The search here runs through 8 crystals that contain selenium, looking for a band gap of 2.25 eV within 0.05 eV. Each candidate is calculated in turn with GLLB-SC, using GPAW. Before these calculations, the crystal structures had been relaxed with PBE. Known values of mean atomic mass for all candidates are collected below.

```
candidate   structure  mean atomic mass (u)
MgZnCd2Se4        I-4                 78.80
Pb4SeS3         Pm-3m                125.49
Ge3TeSeS           Cm                 76.09
GaBiSb2Se6         P1                 99.60
Cd3PbSe2S2         Pm                 95.81
MgCd3SeS3        P3m1                 67.09
ZnSe2            Pa-3                 74.44
Zn2CdSeS2       I-4m2                 64.38
```

Guided by earlier results for crystals that contain selenium, the search relies on the finding that those with a higher mean atomic mass mostly show a smaller band gap. The first candidate is MgCd3SeS3, and its band gap comes out as 2.70 eV. Since the value is above the target, MgZnCd2Se4 follows, its mean atomic mass of 78.80 u being higher. It returns 2.28 eV. This crystal fits, and the search ends here.